## Finding the right biaxial strain in the (111) plane for a chosen minimum direct gap in ZnS (zinc blende)

The aim is to find the biaxial strain in the (111) plane that gives ZnS (zinc blende) a minimum direct gap of 2.336 eV, within 0.008 eV. This is worked out with a series of calculations using LDA in SIESTA 5.4.2. Runs are possible at -1, -0.5, 0, +0.5 and +1 %, and at no other settings.

We start at 0 % and get 2.412 eV. That lies above the target. To see which way to go, a second run is made at −1 %, and it gives 2.431 eV. The result moved away from the target, so we turn around and try +0.5 %, which gives 2.338 eV. With this result inside the tolerance, the search is complete after three runs.